Target: a density of 3.9 g/cm³ within 0.3 g/cm³. Candidates: 13 crystals of space group R3m. Calculations: HISS, the unnamed code, one at a time. Known in advance, the mean atomic mass of every candidate:

```
candidate,mean atomic mass (u)
Al2GaIn2P5,50.82
MgGaInO4,38.98
ZnInAsTe,95.68
MgGaInSe4,74.96
KNbO3,36.00
HfTaCN,96.36
GaCdBiTe,129.68
ZnInPTe,84.69
ZnS,48.72
AlCdBiTe,118.99
Al2GaIn2As5,72.79
BiSb,165.37
TaNbCN,74.97
```

In earlier results for crystals of space group R3m, the density is mostly higher where the mean atomic mass is higher. This is used to select among the candidates.

Starting with GaCdBiTe, the density comes out as 6.5 g/cm³.

Too high. Next candidate, lower in mean atomic mass: ZnInAsTe (95.68 u), with 5.6 g/cm³.

Above the target, so the choice moves to a lower mean atomic mass. MgGaInSe4 (74.96 u) gives 4.9 g/cm³.

The linear estimate for the mean atomic mass is about 45.36 u, and of the remaining candidates ZnS comes nearest, with 48.72 u. It gives 4.1 g/cm³.

The target is 3.9 g/cm³, and this crystal meets it. Total: four runs.